The question was which of 10 crystals of space group P3m1 has a density of 5.849 g/cm³, to within 0.200 g/cm³. I calculated the density for one candidate at a time with rev-vdW-DF2 in VASP 6.6.1. The mean atomic mass of every candidate is already known and is listed below.

```
candidate,mean atomic mass (u)
Zr2TiSe3S3,62.6
Nb2TeSeS2,76.1
Hg2SnTe2Se,142.3
Y2AlAuSe5,88.5
CdSiPCl,51.7
ReMoSeS3,76.2
TiWTe3S,107.8
InB3P2N2,29.7
ZrPd4Te5Se5,103.3
NbMoTe2SeS,92.5
```

Earlier results for crystals of space group P3m1 show that those with a higher mean atomic mass mostly have a higher density, and I used that to guide the choice.

The first candidate was InB3P2N2, with a density of 3.538 g/cm³.

Too low, so I moved to a crystal with a higher mean atomic mass, namely Nb2TeSeS2 (76.1 u), which gave 5.825 g/cm³.

This crystal fits the target, so no further candidates needed checking.